Target: a strain normal to the plane of 3.249 % for CuBC4N4 (P-43m), within 0.300 %. The biaxial strain in the (111) plane is varied in PET-OMAD-S runs with UPET. The only available settings are -2.4, -1.2, +1.2 and +2.4 %.

The search starts at +2.4 %, which gives -3.588 %. Because a crystal that is stretched in a plane usually gets thinner across it, a value that is too low points to -1.2 % as the next setting. It gives 1.715 %. The linear estimate from the last two runs is about -2.2 %, so the next run is at -2.4 %, the nearest setting: 3.405 %. With this result inside the tolerance, the search is complete.